For ZrN (rock salt), the density is to be brought to 8.2 g/cm³, within 0.1 g/cm³, by choosing the share of Zr replaced by Nb. Calculations with PBEsol in the unnamed code at different settings settle the question. Calculations are available only at 0, 25, 50, 75 and 100 %, so the answer has to be chosen from among these settings.

At 25 %, the first run gives a value of 7.7 g/cm³. The result falls short of the target, and one run cannot tell us which way to go. A second run at 0 % gives 7.4 g/cm³.

On a straight line through the last two points, the target lies at about 67 %. The closest setting we can use is 75 %, and there the result is 8.2 g/cm³. This is within the tolerance, so the search ends here after three runs.